**Searching crystals with the half-Heusler structure for a target band gap**

This memo tracks a search through 11 crystals with the half-Heusler structure for a band gap of 7.34 eV, within 0.30 eV. Each candidate is run separately with G0W0@PBE in ABINIT. Structural relaxation was done separately and earlier, with PBEsol. We already have the mean atomic mass for all candidates, as shown in the table.

```
candidate,mean atomic mass (u)
SrHF,35.9
TiCoSb,76.2
ScNiBi,104.2
CdHF,44.1
MgHF,14.8
TaCoSn,119.5
TiPdSi,60.8
NbCoSn,90.2
LiCuS,34.2
LiMgP,20.7
TiCoAs,60.6
```

Within crystals with the half-Heusler structure, the band gap is mostly smaller when the mean atomic mass is higher, based on earlier results. We lean on that here.

Our first run is on NbCoSn, which gives 0.74 eV.

Too low. Next is MgHF, whose mean atomic mass is lower at 14.8 u, and it gives 7.07 eV.

That matches the target of 7.34 eV, and the search ends with this crystal.